Screening crystals that contain lithium by density

Among 9 crystals that contain lithium, we search for one whose density is 3.961 g/cm³ within 0.100 g/cm³. The candidates are calculated one by one with PET-MAD-S 1.6, using UPET 0.3.1. Each candidate's mean atomic mass is already available and is shown in the table.

```
candidate  structure  mean atomic mass (u)
LiAu       CsCl type                101.95
Cs2LiGaH6      P-3m1                 34.85
Li4IN           R-3m                 28.11
Li2HfF6        P-31m                 34.04
CaLiInF6       P-31c                 30.65
Na3Li3As2       P3m1                 29.95
Na4LiH5       I4/mmm                 10.39
LiAgCl2         Pmmn                 46.43
LiInCuS3        Imm2                 46.91
```

To choose among the candidates, we relied on a trend seen in earlier results for crystals that contain lithium: a higher mean atomic mass mostly comes with a higher density.

Our first candidate, Li4IN, gives a density of 2.983 g/cm³. Too low, so we move to a higher mean atomic mass. The candidate Cs2LiGaH6 has 34.85 u and gives 3.551 g/cm³. The result is below the target. We therefore pick LiAgCl2, whose mean atomic mass is higher at 46.43 u, and obtain 3.973 g/cm³. This is within the tolerance of the target value, so this crystal is the one we wanted and no further candidates need to be checked.